Thickness of a hydrogen-capped film with (0001) faces as a handle on the ionisation energy of C (P6_3/mmc)

So, for C (P6_3/mmc), we're looking for the thickness of a hydrogen-capped film with (0001) faces where the ionisation energy comes out at 3.6 eV, within 0.1 eV. Each run is an r2SCAN calculation in VASP. Our options for the calculation are 4.1, 8.3, 12.4 and 16.5 Å. Any answer has to be one of these.

At 12.4 Å, the first calculation comes out at 3.4 eV.

Lower than we want. A single run can't show the direction, so we take 4.1 Å next and get 4.1 eV.

So the target lies between the results at 4.1 Å and 12.4 Å, and we try 8.3 Å, in between. That gives 3.6 eV.

Close enough to 3.6 eV, and the search ends after three runs.